Goal: find the share of B replaced by Al that brings the lattice parameter c of B6O (R-3m) to 15.9889 Å within 0.2000 Å, using MACE-MPA-0 calculations in MACE 0.3.16. I can run the calculation at 0, 16.7, 66.7, 83.3 and 100 % and at no other setting.

Starting point: 83.3 %, with a result of 16.5882 Å. Too high. A single run gives no direction, so I added a run at 16.7 % and got 12.1413 Å.

A linear estimate from the last two points puts the target near 74 %. I ran the closest setting, 66.7 %, and got 15.3854 Å. Conclusion: no available setting gives 15.9889 Å within tolerance. The results for 66.7 % and 83.3 %, which sit next to each other, fall on either side of it. 83.3 % comes closest with 16.5882 Å. Interpolating linearly between the two, I expect the target at about 75 %.